## Selecting from single layers by electron affinity

revPBE+D3(BJ) calculations in GPAW 26.7.0, one candidate at a time, are used to find which of 9 single layers reaches an electron affinity of 2.822 eV within 0.070 eV. Structures were relaxed beforehand with PBE+D3(BJ). The band gap of each candidate is known from earlier calculations, as listed below.

| candidate | band gap (eV) |
|---|---|
| MgPb3I8 | 2.85 |
| Bi2S3 | 1.19 |
| CuAgI2 | 1.98 |
| Ge2AsP | 1.67 |
| CaCdH4O4 | 3.41 |
| Bi2Te3 | 1.16 |
| GaS | 2.59 |
| Mg2SnBr6 | 2.94 |
| InS | 1.93 |

For single layers, earlier results link a larger band gap mostly to a smaller electron affinity. This guides the selection.

First, Ge2AsP is calculated: 3.501 eV. The result exceeds the target. Next is CuAgI2, with a larger band gap of 1.98 eV, which yields 2.777 eV. This is the crystal sought, found after two runs.